This search finds the biaxial strain in the (0001) plane for which the density of states near the Fermi level of PtWS4 (P-6m2) equals 0.580 states/eV per atom within 0.004 states/eV per atom. Calculations: PBE+D3(BJ), GPAW 26.7.0. The available settings are -2, -1, 0, +1 and +2 %. No other settings can be run.

First run: 0 %, giving 0.532 states/eV per atom. Below target. With only one run the direction is unclear, so we test +1 %, which gives 0.508 states/eV per atom. A straight line through the last two runs reaches the target near −2.0 %. The closest available setting is −2 %, which gives 0.582 states/eV per atom. That is close enough to 0.580 states/eV per atom. The search stops after three runs.